### Picking a crystal from crystals of two elements by its mean nearest-neighbour distance

Target: a mean nearest-neighbour distance of 2.141 Å, with a tolerance of 0.030 Å. Candidates: 13 crystals of two elements. Each is calculated in turn with PET-OMAD-S in UPET 0.3.1.

Below, each candidate appears with its mean atomic mass, which is already known.

\begin{tabular}{lrr}
\hline
candidate & structure & mean atomic mass (u) \\
\hline
Ge3C & P-4m2 & 57.5 \\
ZrH & P4\_2/mmc & 46.1 \\
NiCu2 & Immm & 61.9 \\
ScPt & CsCl type & 120.0 \\
WMo & R-3m & 139.9 \\
NbAu7 & Im-3m & 184.0 \\
MgNb3 & Pm-3n & 75.8 \\
BeAu2 & I4/mmm & 134.3 \\
Ge3Sn & Fmm2 & 84.1 \\
La5Bi3 & P6\_3/mcm & 165.2 \\
Al3Pd2 & P-3m1 & 58.8 \\
BaAl2 & P4/nmm & 63.8 \\
Si7Sn5 & Cm & 65.8 \\
\hline
\end{tabular}

The choice is guided by earlier results for crystals of two elements, where a higher mean atomic mass mostly went along with a larger mean nearest-neighbour distance.

1. We start with ZrH. Its mean nearest-neighbour distance comes out as 2.025 Å.
2. Because the result is too low, NiCu2 is calculated next. Its mean atomic mass of 61.9 u is higher, and it yields 2.480 Å.
3. Drawing a straight line through the two latest results gives a mean atomic mass of about 50.1 u. We take Ge3C, at 57.5 u the closest of those left, and get 2.154 Å.

This is the crystal we were looking for, so the search ends here.